Using LDA in Elk, we look for the pressure at which the minimum direct gap of WTeS (R3m) equals 1.31 eV to within 0.01 eV. Each crystal structure was first relaxed with PBE+D3(BJ), and the calculations started from these geometries. Keep in mind that calculations are available only at 0, 1, 2 and 4 GPa, so the answer has to be one of these settings.

We start at 0 GPa and obtain 1.38 eV.

Result of the first run, at an extreme setting: too high. Settings on one side are therefore excluded, and 2 GPa is run next. It gives 1.31 eV.

That is close enough to the target of 1.31 eV, and the search ends after two runs.